The question for this entry: at which biaxial strain in the (100) plane does the band gap of HfSnO4 (Cmmm) reach 3.73 eV, within 0.02 eV? We answer it with G0W0@PBE calculations in ABINIT. We did not relax the structures again here. They come from an earlier relaxation with PBE. The setup allows runs at -0.8, 0, +0.8 and +1.6 % and at nothing in between.

A first calculation at +0.8 % yields 3.57 eV. We are below the target and do not yet know which way to move. So the next run is at −0.8 %, which gives 3.80 eV. Drawing a straight line through the last two points puts the target near −0.31 %. So we go to 0 %, which gives 3.69 eV. We stop here with no setting that works. The results for −0.8 % and 0 % lie on either side of 3.73 eV, and these two settings are next to each other, so there is nothing in between to try. Neither is within the tolerance. The closest is 0 %, giving 3.69 eV, and a straight line between the two results crosses the target at about −0.29 %.